We search among 13 crystals of the Cu3Au type for a crystal with a transverse speed of sound of 2.9 km/s, within 0.1 km/s. We calculate the transverse speed of sound for one candidate at a time with LDA in CP2K.

For each candidate, the mean nearest-neighbour distance is known from earlier calculations, as the following table shows.

| candidate | mean nearest-neighbour distance (Å) |
|---|---|
| YPb3 | 3.3436 |
| Mn3Fe | 2.4154 |
| Ti3Hg | 2.8557 |
| CaTl3 | 3.3331 |
| ZnNi3 | 2.4642 |
| Ag3Hg | 2.8965 |
| CaCd3 | 3.1816 |
| Ni3Si | 2.4236 |
| LaPb3 | 3.4126 |
| La3Mg | 3.5599 |
| YIn3 | 3.1906 |
| ZrNi3 | 2.5847 |
| YAl3 | 2.9527 |

The choice of candidates follows a trend seen in earlier results for crystals of the Cu3Au type. In these, a larger mean nearest-neighbour distance usually comes with a lower transverse speed of sound. Our first calculation, for YIn3, gives 2.0 km/s. Since the result is too low, the next candidate has a smaller mean nearest-neighbour distance. Ti3Hg (2.8557 Å) gives 2.5 km/s. A straight line through the last two results puts the target at a mean nearest-neighbour distance of about 2.5878 Å. Of the remaining candidates, ZrNi3 comes closest (2.5847 Å) and gives 2.9 km/s. The crystal thus meets the target of 2.9 km/s, and no further candidate is needed.